## Crystals that contain hafnium: identification of a crystal with a target longitudinal speed of sound

Target: a longitudinal speed of sound of 5.50 km/s, within 0.10 km/s. Candidates: 13 crystals that contain hafnium. Method: SevenNet-l3i5 in SevenNet, one candidate per run. The mean atomic mass of each candidate is already known and is listed below.

<table>
<tr><th>candidate</th><th>structure</th><th>mean atomic mass (u)</th></tr>
<tr><td>Mg4ZrHfO8</td><td>C2/m</td><td>35</td></tr>
<tr><td>HfGeSn2O8</td><td>Pm</td><td>51</td></tr>
<tr><td>HfWO4</td><td>Pc</td><td>71</td></tr>
<tr><td>ZrHfGe2O8</td><td>P-1</td><td>45</td></tr>
<tr><td>Zr2Hf2CN2</td><td>R3m</td><td>83</td></tr>
<tr><td>Hf8Al4CN3</td><td>P-3m1</td><td>99</td></tr>
<tr><td>BaHfFe2O6</td><td>R3</td><td>52</td></tr>
<tr><td>HfTi2NbO8</td><td>Cm</td><td>41</td></tr>
<tr><td>Zr3HfTi2N6</td><td>P-3m1</td><td>53</td></tr>
<tr><td>Ba3Zr2HfO9</td><td>P4/mmm</td><td>61</td></tr>
<tr><td>Ba2HfPbO6</td><td>Fm-3m</td><td>76</td></tr>
<tr><td>HfRuSi</td><td>half-Heusler</td><td>103</td></tr>
<tr><td>CsRbHfCl6</td><td>F-43m</td><td>68</td></tr>
</table>

Among crystals that contain hafnium, a higher mean atomic mass has mostly been found together with a lower longitudinal speed of sound in earlier results. This trend is used to select candidates.

For HfRuSi, the first candidate, the calculated longitudinal speed of sound is 3.86 km/s. The result falls short of the target. The next candidate has a lower mean atomic mass: Ba2HfPbO6 (76 u), which gives 5.39 km/s. Fitting a straight line to the last two points, the target corresponds to a mean atomic mass near 74 u. HfWO4, at 71 u, is the nearest candidate left and yields 5.53 km/s. The crystal therefore matches the target, and no further candidates are needed.